Calculations with LDA in SIESTA 5.4.2 serve to find the share of In replaced by Sb that brings the density of In2Te3 (C2/m) to 6.601 g/cm³, to within 0.020 g/cm³. Calculations are available only at 0, 50, 75 and 100 %, so the answer must be chosen from these settings.

At 75 %, the starting point, the result is 6.677 g/cm³. The value is above the target. As a single point gives no direction, the next run is at 50 %, which yields 6.752 g/cm³. That step moved away from the target. The search therefore turns to the other side, at 100 %, and obtains 6.601 g/cm³. With this result inside the tolerance, the search stops.